Which of 13 films that contain tellurium has an electron affinity of 3.760 eV, within 0.040 eV? Calculations in GPAW with PW91 answer this, one candidate after another. The geometries come from an earlier relaxation with PBE, a separate method.

The table below gives the band gap for each candidate. These values come from earlier calculations.

```
candidate            crystal structure                     film  band gap (eV)
MgZnCd2Te4(010)                     Cm                    9.2 Å           1.71
K6Au6Ge3Te4Se8(010)                  –  10 Å, Te at the surface           1.30
ZnTe(10-10)                   wurtzite                    7.5 Å           1.71
PdPtTe2(11-20)                     R3m                    4.0 Å           0.24
ZnCd3Te2Se2(010)                    Cm                    8.9 Å           1.44
Ge2SnTe2S(010)                      Cm                    8.4 Å           0.80
Ge2SnTe2Se(11-20)                 P3m1                    6.3 Å           0.63
CdTe(10-10)                   wurtzite                   16.1 Å           1.09
Mg2TeS(010)                         Cm                    4.3 Å           3.16
MgZnTe2(11-20)                    P3m1                    6.7 Å           2.30
ZnCd2Te3(11-20)                   P3m1                    9.2 Å           1.44
SnPbTeS(11-20)                     R3m                    4.4 Å           1.27
GeSn2Te2Se(010)                 P2_1/m                    4.3 Å           0.92
```

Earlier results for films that contain tellurium help here. In them, band gap and electron affinity mostly move in opposite directions. The choice of candidate follows from this.

The first crystal tried is ZnCd3Te2Se2(010). The result is 4.075 eV. The value is too high. We therefore choose a crystal with a larger band gap. That crystal is MgZnCd2Te4(010), with 1.71 eV. It gives 3.759 eV. The result lies within the tolerance. So this is the crystal sought.